Which thickness of a film with (001) faces brings the band gap of BaMoS4 (I4_1/a) to 1.596 eV? We accept results within 0.030 eV. Each run is done with GPAW at the r2SCAN level. The list of possible settings is fixed: 4.1, 8.1, 12.2 and 16.2 Å. Runs at other settings are not possible.

The search begins at 12.2 Å, with a result of 1.438 eV.

This is too low. One run does not show which way to go, so we try 8.1 Å next. It gives 1.592 eV. This matches 1.596 eV within the tolerance. No further runs are needed.